The target is a band gap of 7.832 eV, with a tolerance of 0.300 eV, and the candidates are 10 crystals that contain calcium. Their band gap is calculated individually with WC in Quantum ESPRESSO 7.5. The structures used here are those obtained earlier by relaxation with PBEsol. Known values of the mean atomic mass for the candidates are as follows.

```
candidate,structure,mean atomic mass (u)
CaLiAlF6,P312,20.89
BaCaSn2O6,Imm2,51.08
Ca3ReH7,P6_3/mmc,28.50
CaSn3Pb2O9,P4mm,63.64
CaAu2O4,I4_1/a,71.14
CaLiAlF6,P-31c,20.89
CaLiAlF6,P-31m,20.89
CaFe4Sb12,Im-3,101.45
SrCaTa2O6,I-42m,58.56
CaZn2As2,P-3m1,64.14
```

Earlier results for crystals that contain calcium show that those with a higher mean atomic mass mostly have a smaller band gap. This guides the choice of the next candidate.

The first calculation, for SrCaTa2O6, yields a band gap of 0.000 eV.

Too low a result calls for a lower mean atomic mass. The candidate CaLiAlF6 (P312), at 20.89 u, gives 7.794 eV.

The crystal thus meets the target of 7.832 eV, and no further candidate is examined.